### Tuning the lattice parameter a of La3Mn3Al2C2 (P-4m2) through the pressure

The aim of this part of the work was to locate the pressure for which the lattice parameter a of La3Mn3Al2C2 (P-4m2) equals 4.306 Å within a tolerance of 0.010 Å. The calculations were carried out with PBEsol in VASP. Since runs are possible only at 0, 4, 8 and 12 GPa, the answer is restricted to these values.

We began at 8 GPa, where the calculation yields 4.365 Å. It is known that pressure usually shortens the lattice parameters. As the current result was too high, this pointed to 12 GPa as the next setting, and the run there gave 4.307 Å. This is close enough to the target of 4.306 Å to fall within the tolerance, which ended the search.